The aim is to find the strain along [100] under uniaxial stress at which SiGeO4 (Cmmm) has a volume per atom of 8.565 Å³, to within 0.010 Å³. Calculations were carried out with PET-OMAD-S in UPET. The setting may take the values -1.6, -0.8, 0, +0.8 and +1.6 % and no others.

The first run, at 0 %, gives 8.616 Å³.

So far the value is too high. It is known that stretching a crystal usually gives it more volume. The search therefore continues with -0.8 %, and the result is 8.566 Å³.

This result is close enough to the target, within the stated tolerance, and the search ends at this point.